This section searches for the biaxial strain in the (100) plane that gives SnO2 (rutile) a volume per atom of 12.092 Å³, with a tolerance of 0.020 Å³. All runs use rigid-ion Morse, as implemented in LAMMPS 22 Jul 2025. Calculations are available only at -1, 0, +1 and +2 %.

A first calculation at 0 % gives 11.967 Å³. So far the value is too low. The next setting, +1 %, is chosen on the side indicated by the fact that stretching a crystal usually gives it more volume, and it gives 12.079 Å³. With 12.079 Å³ at +1 %, the target of 12.092 Å³ is met after two runs.